## Tuning the band gap of HfO2 (P4_2/nmc) through the pressure

The question here is which pressure brings the band gap of HfO2 (P4_2/nmc) to 4.631 eV within 0.005 eV. It is answered with revPBE calculations in Elk. All structures used here had first been relaxed with LDA. At settings other than 0, 3, 6, 9 and 12 GPa, no runs could be done.

The first run, at 6 GPa, gives 4.675 eV.

Because the value is too high and one run gives no direction, a second calculation is done at 3 GPa. The result is 4.702 eV.

A linear estimate based on the last two runs points to about 10.9 GPa. We therefore run at 12 GPa, the closest available setting, and obtain 4.628 eV.

This meets the target within the tolerance, which ended the search.